The surface energy of films with (11-20) faces and the search for a target value

We want to find which of 15 films with (11-20) faces has a surface energy of 0.568 J/m², within 0.070 J/m². We calculate the surface energy for one candidate at a time with PBE in VASP 6.6.1.

From earlier calculations, I already know the mean nearest-neighbour distance of every candidate:

```
candidate	crystal structure	film	mean nearest-neighbour distance (Å)
ZnCdSe2(11-20)	P3m1	8.4 Å	2.490
NaNdS2(11-20)	R-3m	4.1 Å	2.659
AlGaAsN(11-20)	P3m1	9.0 Å	2.028
MgZnO2(11-20)	P3m1	8.2 Å	1.944
MgHg4S5(11-20)	R3m	6.3 Å	2.490
InAgAu3(11-20)	P3m1	6.9 Å	2.779
InPb(11-20)	R-3m	7.0 Å	3.281
CuAuSn2(11-20)	P-3m1	4.3 Å	2.641
Li2TaSbO6(11-20)	R-3	10.4 Å	1.942
Al3GaAs3P(11-20)	R3m	8.0 Å	2.420
LiCoO2(11-20)	P6_3mc	5.7 Å	1.864
Cd2AsCl(11-20)	P3m1	6.7 Å	2.593
LuAlO3(11-20)	R3c	7.9 Å	1.910
CoRh(11-20)	R-3m	7.9 Å	2.483
MgZrO3(11-20)	R3c	10.7 Å	2.017
```

Earlier results show a trend for films with (11-20) faces. When their mean nearest-neighbour distance is larger, their surface energy is mostly lower, so I let this guide the choice.

We start with LiCoO2(11-20), whose surface energy comes out at 1.844 J/m².

To bring the result down, we look for a crystal with a larger mean nearest-neighbour distance. CuAuSn2(11-20), at 2.641 Å, gives 0.612 J/m².

This matches 0.568 J/m² within the tolerance, so the search ends here after two runs.